Question: which strain along [0001] under uniaxial stress gives Ga3AsP2 (P3m1) a volume per atom of 20.555 Å³, within 0.010 Å³? It is answered by runs with LDA in the unnamed plane-wave code. Results can be obtained for 0, +0.75, +1.5 and +2.25 %, and for no other settings.

A first calculation at 0 % yields 20.358 Å³. Here the value is too low. It is known that stretching a crystal usually gives it more volume, so +0.75 % is chosen next. The run gives 20.455 Å³.

By a linear estimate from the last two runs, the target lies near +1.52 %. The closest setting available, +1.5 %, gives 20.553 Å³. Since this lies within the tolerance of the target value, no further runs are needed.